# Search among sheets that contain iodine for a target ionisation energy

Target: an ionisation energy of 7.149 eV (within 0.030 eV) among 15 sheets that contain iodine. Candidates are calculated one at a time with HSE06@PBE using GPAW 26.7.0. The geometries were relaxed with r2SCAN+D3(BJ) prior to these calculations.

Earlier calculations provide the band gap for all candidates, as shown here.

```
candidate          form  band gap (eV)
SbI3       single layer           2.82
CdI2       single layer           3.33
BiI3       single layer           3.29
HgI2           3 layers           2.31
MgI2           3 layers           4.56
Cd2I3Cl        2 layers           2.96
PbI2           2 layers           3.11
NbI2O          3 layers           1.67
LaIO           2 layers           5.27
MgZnI4         2 layers           2.91
Mg3ICl5    single layer           6.15
Mg4I5Br3       2 layers           4.69
SnPbI6     single layer           1.52
BiSbI6         2 layers           2.77
YSbI6          2 layers           3.40
```

Among sheets that contain iodine, a larger band gap has mostly gone with a higher ionisation energy in earlier results. The choice of the next candidate relies on this, within sheets that contain iodine only.

The first candidate is YSbI6, with an ionisation energy of 6.609 eV. This is too low, so a crystal with a larger band gap is next: MgI2, with 4.56 eV. It gives 6.966 eV. Drawing a straight line through the last two results gives a band gap near 5.15 eV. LaIO, with 5.27 eV, is the closest left and gives 7.141 eV. The search stops here, since this crystal meets the target. Total: three runs.